We screen 10 crystals that contain sulfur for a minimum direct gap of 2.08 eV, with a tolerance of 0.08 eV. Each calculation uses LDA in SIESTA and treats a single candidate. Before computing these properties, we relaxed each structure with PBE. The following table gives the known mean atomic mass for all candidates.

```json
[
  {"candidate": "Zn4SeS3 (Cm)", "mean atomic mass (u)": 54.6},
  {"candidate": "Cs2Al2SO3 (R-3m)", "mean atomic mass (u)": 50.0},
  {"candidate": "MgZn4S5 (R3m)", "mean atomic mass (u)": 44.6},
  {"candidate": "TiSO5 (Pnma)", "mean atomic mass (u)": 22.8},
  {"candidate": "RbLiS2 (P3m1)", "mean atomic mass (u)": 39.1},
  {"candidate": "Pb6Te2SeS3 (P2/m)", "mean atomic mass (u)": 139.5},
  {"candidate": "Li3PSe2S2 (P-42_1m)", "mean atomic mass (u)": 34.2},
  {"candidate": "MgZnSeS (R3m)", "mean atomic mass (u)": 50.2},
  {"candidate": "CdHgS2 (P3m1)", "mean atomic mass (u)": 94.3},
  {"candidate": "HfSeS (R3m)", "mean atomic mass (u)": 96.5}
]
```

Previous results on crystals that contain sulfur indicate that the minimum direct gap is mostly smaller where the mean atomic mass is higher. The search relies on this trend. RbLiS2 is calculated first. The result is 0.93 eV. The result is too low. We therefore pick a crystal with a lower mean atomic mass: TiSO5, at 22.8 u. It gives 2.07 eV. This lies within the tolerance, so this crystal is the one looked for.